I need the share of O replaced by S at which BeO (P4_2/mnm) has a volume per atom of 14.6 Å³, with a tolerance of 0.4 Å³. To find it I ran HSE06 calculations in VASP 6.6.1 at several settings. My runs are limited to 0, 25, 87.5 and 100 %.

The first run, at 0 %, gives 7.1 Å³. I began at one end of the available settings. The value was too low, so the only settings left to try were on one side, and I continued with 25 %. It gave 8.9 Å³. That step went the right way but not far enough, so I moved on to 100 %. It gives 14.9 Å³. That meets the target within tolerance. I ended the search after three runs.